Using VASP with PBEsol, the bulk modulus is calculated for candidates from 10 crystals that contain oxygen, one at a time, until one reaches 191 GPa within 6 GPa. The formation energy of each candidate is known from earlier calculations and is listed below.

```
candidate,structure,formation energy (eV/atom)
La4O,Pm-3m,-1.187
KYSn2O6,P4/mmm,-2.146
Ba2TiSiO6,Fm-3m,-3.041
ZrHfO4,I-4m2,-3.583
HfSn2O6,I4/mmm,-2.220
Na3P2NO6,Imm2,-1.496
BaWO4,I4_1/a,-2.701
Sr2TaBiO6,C2/m,-2.637
CaMg2CdO4,Cm,-2.275
CsRbCu2O4,Amm2,-1.047
```

Previous results show a tendency, within crystals that contain oxygen, for a higher formation energy to go with a lower bulk modulus. This informs the order in which candidates are examined.

Starting with KYSn2O6 gives a bulk modulus of 159 GPa. This is too low, so a crystal with a lower formation energy comes next: BaWO4, whose formation energy is −2.701 eV/atom. It gives 63 GPa. The rule of thumb fails for BaWO4, whose result lies further from the target, so the formation energy cannot be all that matters. The search continues from here. With the value below the target, a candidate with a lower formation energy is needed, and ZrHfO4 (−3.583 eV/atom) gives 190 GPa. That matches the target of 191 GPa to within tolerance, so this crystal is the one sought, found after three runs.